**Finding the pressure that gives Co3Rh2 (Fmmm) a target lattice parameter a**

The target is a lattice parameter a of 2.6243 Å for Co3Rh2 (Fmmm), with a tolerance of 0.0010 Å. We vary the pressure and compute each setting with PBEsol in VASP. Runs are possible only at 0, 2.5, 5 and 10 GPa, and the search therefore stays within this set.

At 5 GPa, the first calculation yields 2.6372 Å.

So far the value is too high. We know that pressure usually shortens the lattice parameters. The next run therefore uses 10 GPa and returns 2.6239 Å.

This is close enough to the target of 2.6243 Å, and the protocol ends after two runs.

An interpolation between the runs gives 2.6243 Å at roughly 9.85 GPa.